Using MACE-MPA-0 in MACE 0.3.16, I searched for the biaxial strain in the (100) plane at which Al3Ni2Cu (Pm) has a density of 5.62 g/cm³, with a tolerance of 0.01 g/cm³. Because the available runs cover just -0.75, 0, +0.75 and +1.5 %, the question can only be answered to the resolution of these settings.

At +1.5 %, the first calculation gives 5.53 g/cm³.

It is known that stretching a crystal usually lowers its density. As the result up to this point was too low, this pointed towards 0 %, which gave 5.62 g/cm³. Since this is within the tolerance, the search stopped at this point, having taken two runs.